The aim was to find the biaxial strain in the (001) plane for which the band gap of HfSiSn2O8 (Cmmm) equals 1.971 eV to within 0.030 eV. To this end, PBEsol calculations were run with ABINIT 10.8.3. Calculations can be performed only at the following settings: -1.5, 0, +1.5 and +3 %.

Initially, 0 % was used, and 2.153 eV was obtained. With the value above the target and only one run available, a second point was required. At +3 %, 1.831 eV was obtained. According to a straight line through the last two runs, the target lies at about +1.7 %. The closest setting available, +1.5 %, gave 1.981 eV. This lies within the tolerance, and the search is ended.